We seek, among 10 crystals that contain sulfur, a crystal with a minimum direct gap of 1.1 eV to within 0.1 eV. Each candidate is calculated in turn with HISS+SOC, using the unnamed plane-wave code. It should be said that the structures were not relaxed in these calculations but had been relaxed beforehand with r2SCAN.

Each candidate's mean atomic mass is known beforehand, as the following table shows.

| candidate | structure | mean atomic mass (u) |
|---|---|---|
| Ta2S5 | C2/m | 74.60 |
| In3BiS6 | P2_1/m | 74.58 |
| Ba2HfS4 | I4/mmm | 83.06 |
| Cu2HgSiTeSeS2 | Cm | 78.31 |
| ZnS | P6_3mc | 48.72 |
| MgZn2S3 | Cmc2_1 | 41.87 |
| ZnCd2S3 | P3m1 | 64.40 |
| Ge3Se2S | C2/m | 67.98 |
| ZnS | R3m | 48.72 |
| Pb3Se2S | C2/m | 135.27 |

Earlier results for crystals that contain sulfur show that those with a higher mean atomic mass mostly have a smaller minimum direct gap. This guides the choice among the candidates. We begin with In3BiS6, for which the calculation gives 2.4 eV. To bring the result down, a crystal with a higher mean atomic mass is chosen, namely Ba2HfS4 at 83.06 u, and it yields 2.2 eV. On a linear estimate from the last two results, the target corresponds to a mean atomic mass of roughly 129.70 u. The closest remaining candidate is Pb3Se2S, at 135.27 u, which yields 0.4 eV. Taken together, the results so far and the rule that guided the search place the wanted crystal at a mean atomic mass between 83.06 u and 135.27 u. None of the candidates not yet computed falls within that interval, so the search ends here without a match. The closest result was that of Pb3Se2S, at 0.4 eV.